Among 11 crystals of space group I-42d, the search looks for a band gap of 1.3 eV, allowing 0.1 eV. Each candidate is calculated separately with LDA in VASP. Previous calculations provide the following formation energy for the candidates.

\begin{tabular}{lr}
\hline
candidate & formation energy (eV/atom) \\
\hline
BePbN2 & -0.1519 \\
ZnSiSb2 & 0.0566 \\
CuBiN2 & 0.6033 \\
SiS2 & -0.7406 \\
MgZnO2 & -2.3305 \\
ZnSiAs2 & -0.1740 \\
TiCdN2 & -0.9123 \\
AlAgSe2 & -0.5752 \\
BeCN2 & -0.7847 \\
BeSiN2 & -1.5733 \\
BeGeN2 & -0.9230 \\
\hline
\end{tabular}

Among crystals of space group I-42d, a higher formation energy has mostly gone with a smaller band gap in earlier results. The search uses this as a guide.

For ZnSiAs2, the first candidate, the band gap is 1.0 eV. Below target, so the next candidate is AlAgSe2, with a lower formation energy of -0.5752 eV/atom. It gives 1.1 eV. Linear estimate from the last two results: a formation energy of about -1.3776 eV/atom. The closest remaining candidate is BeSiN2, at -1.5733 eV/atom. Result: 3.5 eV. Fitting a straight line to the last two points places the target near a formation energy of -0.6584 eV/atom. SiS2, with -0.7406 eV/atom, is nearest among those left and yields 2.6 eV. Total: four runs. Expected formation energy of the wanted crystal, from the data and the guiding rule: -0.7406 eV/atom to -0.5752 eV/atom. No untried candidate lies within these bounds, so the search closes here. The closest result was that of AlAgSe2, with 1.1 eV.